For C (Pm-3n), the isotropic strain that gives a volume per atom of 7.09 Å³, within 0.01 Å³, is sought with PBEsol calculations in the unnamed code. The search is limited to runs at -0.36, -0.32, 0 and +0.57 %.

The first run, at -0.32 %, gives 6.89 Å³.

Because a stretched lattice has more volume per atom, a value that is too low points to +0.57 %. That setting gives 7.08 Å³. That meets the target of 7.09 Å³ within tolerance. The search stops here, after two runs.